### Search over biaxial strain in the (0001) plane for the target volume per atom of TiTaSi2 (R-3m)

The goal is the biaxial strain in the (0001) plane that brings the volume per atom of TiTaSi2 (R-3m) to 16.939 Å³, with a tolerance of 0.010 Å³. The runs use PBE in SIESTA. Only the settings -1, 0, +1 and +2 % are available for runs.

We start at 0 % and obtain 16.825 Å³. The current result is too low, and stretching a crystal usually gives it more volume. The next run therefore uses +2 % and yields 16.943 Å³. With the result inside the tolerance around the target of 16.939 Å³, the search finishes after two runs. An interpolation between the runs places a value of exactly 16.939 Å³ near +1.93 %.